This search looked for the biaxial strain in the (001) plane that brought the density of Zn4SiSn3P8 (C2) to 4.191 g/cm³, within 0.010 g/cm³, using HSE06 calculations in VASP 6.6.1. The settings open to the runs were limited to -1.2, 0, +1.2 and +2.4 %.

A first run was made at 0 %, giving 4.257 g/cm³.

At this point the result was too high. It is known that stretching a crystal usually lowers its density, so the search moved to +1.2 %. This gave 4.184 g/cm³.

The result matched the target of 4.191 g/cm³ within the tolerance, and no further runs were made.

Interpolated between the runs, the setting for exactly 4.191 g/cm³ was about +1.08 %.